The task is to find the biaxial strain in the (110) plane at which the volume per atom of TiSiC2 (P-4m2) reaches 11.54 Å³, to within 0.01 Å³. Calculations with PBEsol in Quantum ESPRESSO 7.5 are used to answer it. The settings that can be calculated are -2, -1, 0, +1 and +2 %. Values in between cannot be run.

The initial run was made at 0 % and gave 11.62 Å³.

The result stands too high, and stretching a crystal usually gives it more volume. On that basis −1 % is chosen next and gives 11.54 Å³.

The value falls within tolerance, which concludes the search after two runs.